# Which of the crystals that contain magnesium has the wanted density?

Among 9 crystals that contain magnesium, we look for one with a density of 4.28 g/cm³, within 0.10 g/cm³. We calculate candidates one by one with PET-OMat-S in UPET 0.3.1.

Below we list the mean atomic mass of the candidates, known beforehand.

\begin{tabular}{lr}
\hline
candidate & mean atomic mass (u) \\
\hline
MgPd3 (I4/mmm) & 85.9 \\
MgHg4Te2Se3 (R3m) & 131.9 \\
La2MgTl (Heusler) & 126.6 \\
Li3MgAg4 (Im-3m) & 59.6 \\
Mg2Hg2Te3S (Pmm2) & 108.1 \\
MgCd3Cu2O6 (P3m1) & 48.7 \\
MgZn5P4 (P-42m) & 47.5 \\
Mg3Pd (Cu3Au type) & 44.8 \\
Mg2CdO3 (I-4m2) & 34.8 \\
\hline
\end{tabular}

Earlier results for crystals that contain magnesium show that those with a higher mean atomic mass mostly have a higher density. We use this to guide the choice. Our first choice, MgPd3, yields 9.12 g/cm³. The value is too high. Next comes Mg2CdO3, whose mean atomic mass of 34.8 u is lower, and it gives 4.22 g/cm³. That value matches the target, 4.28 g/cm³, and the search ends after two runs.